At what shear strain between [110] and [001] does the Fermi velocity of CoSi2 (fluorite) come to 7.030 ×10⁵ m/s (within 0.030 ×10⁵ m/s)? To find out, we ran PBE calculations in Quantum ESPRESSO 7.5. The available settings are 0, +2.25, +4.5 and +6.75 %, and no others can be run.

The first run, at 0 %, gives 7.376 ×10⁵ m/s. With the first run at one end of the range and its value too high, the remaining choices all lie on one side. Running +4.5 % gives 7.119 ×10⁵ m/s.

Drawing a straight line through the last two results puts the target near +6.1 %. We run the closest setting, +6.75 %, and get 6.970 ×10⁵ m/s. Between the neighbouring settings +4.5 % and +6.75 %, the result passes 7.030 ×10⁵ m/s, but neither run is close enough to count. The best we have is +6.75 %, with 6.970 ×10⁵ m/s. If the result changed linearly between the two, the target would be reached at about +5.8 %.